Task: find the biaxial strain in the (0001) plane at which the mean nearest-neighbour distance of GaIn3O6 (R3) reaches 2.090 Å, within 0.002 Å. Calculations with PET-OMat-S+D3(BJ) in UPET answer this. Runs are possible only at 0, +1, +2 and +3 %.

A first calculation at +1 % returns 2.075 Å. Current value: too low. It is known that stretching a crystal usually moves its atoms apart. Accordingly, +2 % comes next and gives 2.085 Å. That step moved toward the target, not far enough. A run at +3 % yields 2.096 Å. Between +2 % and +3 %, two neighbouring settings, the result passes 2.090 Å. Neither is close enough. +2 % is nearest, with 2.085 Å. By a straight line, the target would be reached at about +2.5 %.

Listed here in chronological order are all the runs just described.

```
strain (%)	mean nearest-neighbour distance (Å)
1	2.075
2	2.085
3	2.096
```